The aim is to find, among 13 films that contain carbon, one with an ionisation energy of 4.93 eV, within a tolerance of 0.10 eV. The calculations use PBE in Quantum ESPRESSO and are done one candidate at a time. The mean nearest-neighbour distance of each candidate is known from earlier calculations and is listed below.

```json
[
  {"candidate": "SiCO4(010)", "crystal structure": "Cc", "film": "7.8 Å", "mean nearest-neighbour distance (Å)": 1.4085},
  {"candidate": "Ge3C(11-20)", "crystal structure": "R3m", "film": "3.7 Å", "mean nearest-neighbour distance (Å)": 2.0245},
  {"candidate": "Al2CS(11-20)", "crystal structure": "R-3m", "film": "6.4 Å", "mean nearest-neighbour distance (Å)": 2.0878},
  {"candidate": "K2PdC2(11-20)", "crystal structure": "P-3m1", "film": "7.8 Å", "mean nearest-neighbour distance (Å)": 2.0464},
  {"candidate": "VTlC2(11-20)", "crystal structure": "R3m", "film": "5.2 Å", "mean nearest-neighbour distance (Å)": 1.9632},
  {"candidate": "GePb3C2(11-20)", "crystal structure": "P3m1", "film": "8.0 Å", "mean nearest-neighbour distance (Å)": 2.3226},
  {"candidate": "TiSiC2(10-10)", "crystal structure": "P6_3mc", "film": "8.4 Å", "mean nearest-neighbour distance (Å)": 1.9053},
  {"candidate": "Si2GeC(11-20)", "crystal structure": "P3m1", "film": "6.9 Å", "mean nearest-neighbour distance (Å)": 2.0000},
  {"candidate": "Si2GeC5(010)", "crystal structure": "Cm", "film": "6.0 Å", "mean nearest-neighbour distance (Å)": 1.6349},
  {"candidate": "Cs2PdC2(11-20)", "crystal structure": "P-3m1", "film": "5.7 Å", "mean nearest-neighbour distance (Å)": 2.1596},
  {"candidate": "Si5PbC6(10-10)", "crystal structure": "P31m", "film": "14.4 Å", "mean nearest-neighbour distance (Å)": 1.8863},
  {"candidate": "NbSiC2(11-20)", "crystal structure": "R3m", "film": "6.4 Å", "mean nearest-neighbour distance (Å)": 1.8957},
  {"candidate": "Y3C2I(11-20)", "crystal structure": "P-3m1", "film": "7.5 Å", "mean nearest-neighbour distance (Å)": 2.4583}
]
```

Earlier results for films that contain carbon show that those with a larger mean nearest-neighbour distance mostly have a lower ionisation energy. This guides the choice of the next candidate.

We start with Cs2PdC2(11-20). Its ionisation energy is 1.55 eV. The value lies below the target. The next candidate, SiCO4(010), has a smaller mean nearest-neighbour distance of 1.4085 Å and yields 8.50 eV. From a linear estimate based on the last two results, the target should lie at a mean nearest-neighbour distance of roughly 1.7943 Å. We take Si5PbC6(10-10), whose mean nearest-neighbour distance of 1.8863 Å is nearest, and get 5.88 eV. Drawing a straight line through the last two results, we expect the target near a mean nearest-neighbour distance of 2.0595 Å. K2PdC2(11-20), with 2.0464 Å, is the nearest remaining candidate and gives 2.96 eV. A linear estimate from the last two results points to a mean nearest-neighbour distance of about 1.9384 Å. The closest candidate left is VTlC2(11-20), at 1.9632 Å. It gives 4.46 eV. A straight line through the last two results puts the target at a mean nearest-neighbour distance of about 1.9371 Å. Of the remaining candidates, TiSiC2(10-10) comes nearest (1.9053 Å), and it gives 4.93 eV. So this is the crystal that was looked for, and no further candidates need to be checked.